Finding the biaxial strain in the (11-20) plane at which Si3N4 (P31c) reaches a set effective hole mass

Problem: at which biaxial strain in the (11-20) plane does the effective hole mass of Si3N4 (P31c) reach 1.350 mₑ, within 0.005 mₑ? Calculations with r2SCAN in the unnamed code answer this. The crystal structures were relaxed beforehand with another method, PBEsol. At settings other than -1, -0.5, 0, +0.5 and +1 %, no runs are possible.

A first calculation at 0 % yields 1.390 mₑ. Since the value is too high and a single run gives no direction, a second run follows at -1 %, with 1.347 mₑ. This is within the tolerance, so the search ends here. Exactly 1.350 mₑ would lie near -0.930 %, interpolated between the runs.